The pressure that brings the Fermi velocity of InTe (rock salt) to 10.010 ×10⁵ m/s ± 0.050 ×10⁵ m/s is sought, using PBE in VASP 6.6.1. Only the following settings are available for runs: 0, 1, 2, 3 and 4 GPa.

Starting at 1 GPa gives 9.471 ×10⁵ m/s. Below target, direction unknown. Next run at 2 GPa: 9.743 ×10⁵ m/s.

From a straight line through the last two points, the target lies near 3.0 GPa. At 3 GPa, the nearest setting, the result is 9.991 ×10⁵ m/s. With this result inside the tolerance, the search ends. It took three runs.

The table gives every run from the preceding steps, ordered as they were performed.

```
pressure (GPa)  mean Fermi velocity (×10⁵ m/s)
1                                        9.471
2                                        9.743
3                                        9.991
```